We want to find, among 14 crystals that contain strontium, a crystal whose elastic constant C13 is 14.3 GPa, allowing 3.0 GPa. The elastic constant C13 is calculated for one candidate after another with MACE-MPA-0+D3(BJ) in MACE. Before choosing, we list the volume per atom of each candidate, which earlier calculations have already provided.

\begin{tabular}{lr}
\hline
candidate & volume per atom (Å³) \\
\hline
SrCaHf2O6 (P4/mmm) & 13.789 \\
BaSrZrSnO6 (P4/mmm) & 14.445 \\
Sr2SiGeN4 (I-4) & 13.503 \\
SrTi2B2O7 (R32) & 15.809 \\
BaSrSeO (P4/mmm) & 26.744 \\
BaSrTeO (P4/mmm) & 30.912 \\
BaSrSO (P4/mmm) & 24.655 \\
SrLi4N2 (I4\_1/amd) & 13.198 \\
K2SrH2Br2 (P4/mmm) & 31.535 \\
BaSr2Hf3O9 (P4/mmm) & 14.192 \\
Sr2ZrSnO6 (P4/m) & 13.815 \\
Sr2HfTiO6 (P4/mmm) & 13.043 \\
BaSrPt2O6 (P-6m2) & 14.974 \\
Sr2Ca2As2O (I4/mmm) & 25.469 \\
\hline
\end{tabular}

We are guided by earlier results for crystals that contain strontium, in which those with a larger volume per atom mostly show a lower elastic constant C13. The first candidate is BaSr2Hf3O9, and its elastic constant C13 comes out as 82.3 GPa. Too high. The next candidate, BaSrSeO, has a larger volume per atom of 26.744 Å³ and gives 14.7 GPa. With this crystal the target of 14.3 GPa is met, and the search ends after two runs.